This page records a search for the biaxial strain in the (110) plane that brings the density of AuPt (P4/mmm) to 19.342 g/cm³ (tolerance 0.007 g/cm³), using PBE in SIESTA. The only settings available for runs are -1, -0.5, 0, +0.5 and +1 %.

The first run, at 0 %, gives 19.400 g/cm³.

The result so far is too high. Since stretching a crystal usually lowers its density, I moved to +0.5 %, which gives 19.363 g/cm³.

Drawing a straight line through the last two results puts the target near +0.78 %. So next is +1 %, giving 19.326 g/cm³.

I stopped here without a setting that works. The neighbours +0.5 % and +1 % give results on either side of 19.342 g/cm³, and neither falls within the tolerance. +1 % comes closest with 19.326 g/cm³. Interpolating linearly between them gives about +0.78 %.